Indium-doped crystals: identification of a crystal with a specified change in volume per atom

Which of 13 indium-doped crystals has a change in volume per atom of -1.0 %, within 0.2 %? The change in volume per atom is calculated with PBEsol in VASP, one candidate at a time. Earlier calculations give the distance to the site's neighbours of all candidates. They are collected in the following table.

| candidate | crystal structure | defect | mean distance to neighbours (Å) |
|---|---|---|---|
| ZrBeSi | P6_3/mmc | In-doped, cell of 24 atoms | 2.28 |
| SiPbC2 | P-4m2 | In-doped, cell of 32 atoms | 2.20 |
| BaAl4 | I4/mmm | In-doped, −1.5% biaxial strain in the (001) plane, cell of 25 atoms | 2.77 |
| AlN | rock salt | In-doped, cell of 32 atoms | 2.16 |
| PdPt2IrSi4 | Pm | In-doped, cell of 32 atoms | 2.71 |
| W3Si5Ge | Cm | In-doped, cell of 27 atoms | 2.72 |
| GePbTeS | R3m | In-doped, cell of 28 atoms | 2.71 |
| ScTaSi2O8 | I-4m2 | In-doped, cell of 36 atoms | 1.95 |
| Ti2CuS4 | spinel | In-doped, cell of 28 atoms | 2.41 |
| Pb4Se3S | Pm-3m | In-doped, cell of 32 atoms | 2.95 |
| Ge2SiN4 | Cc | In-doped, cell of 28 atoms | 2.06 |
| ZnCu2O4 | I4_1/amd | In-doped, cell of 28 atoms | 2.07 |
| K2MoCl6 | Fm-3m | In-doped, cell of 36 atoms | 2.51 |

For indium-doped crystals, a larger distance to the site's neighbours has mostly been found together with a smaller change in volume per atom in earlier results. The next candidate was selected on this basis. First run, In-doped ScTaSi2O8: change in volume per atom 5.1 %. Too high. Next is In-doped Pb4Se3S, whose distance to the site's neighbours is larger (2.95 Å). Result: -0.9 %. The crystal sought is therefore this one. No further candidates were examined.